The aim is to find the biaxial strain in the (001) plane at which the strain normal to the plane of FeNi2Ge (P4/mmm) reaches 2.314 %, within 0.200 %. Calculations with SevenNet-0 in SevenNet are used to answer this. Calculations are available only at the settings -2, -1, +1 and +2 %.

The first run, at −1 %, gives 1.107 %.

It is established that a crystal that is stretched in a plane usually gets thinner across it. Since the value so far is too low, the search moved to −2 %, where the calculation gave 2.213 %. Since this value is within the tolerance of the target value, no further runs are needed.